We seek the strain along [110] under uniaxial stress at which In2SbAs (P-4m2) has a volume per atom of 31.658 Å³, to within 0.007 Å³. The volume per atom is calculated with SevenNet-l3i5+D3(BJ) using SevenNet. Consider only -1, -0.5, 0, +0.5 and +1 %, since runs at any other setting are not possible here.

Start with 0 %. The result is 31.730 Å³. The current result is too high. It is known that stretching a crystal usually gives it more volume. The search therefore moves to -0.5 %, which gives 31.694 Å³. A straight line through the last two runs reaches the target at about -1.00 %. The nearest available setting is -1 %, which gives 31.657 Å³. Since this agrees with the target 31.658 Å³ within the tolerance, the search stops here.